Selecting from crystals of space group I-4 by band gap

Using r2SCAN-L in VASP, we calculate the band gap of 9 crystals of space group I-4 one at a time until one reaches 3.08 eV, within 0.07 eV.

The table below gives the mean atomic mass of each candidate, which is already known.

```
candidate,mean atomic mass (u)
ZnAlCdAgS4,55.11
CdCuAgGeTe4,108.36
AlAg2BSe4,71.18
Na2AlBSe4,49.96
AlAu2BSe4,93.45
AlGaCu2Te4,91.77
InAgGeSe4,87.31
MgZnGe2As4,66.83
CdCuAgSnSe4,89.80
```

Among crystals of space group I-4, a higher mean atomic mass has mostly gone together with a smaller band gap in earlier results. This trend, which we apply only within crystals of space group I-4, guides our choice. For the first candidate, AlAu2BSe4, the calculation gives 0.50 eV. The result is too low, so we pick Na2AlBSe4, which has a lower mean atomic mass of 49.96 u. Its calculation gives 3.12 eV. This crystal satisfies the target of 3.08 eV, which ends the search.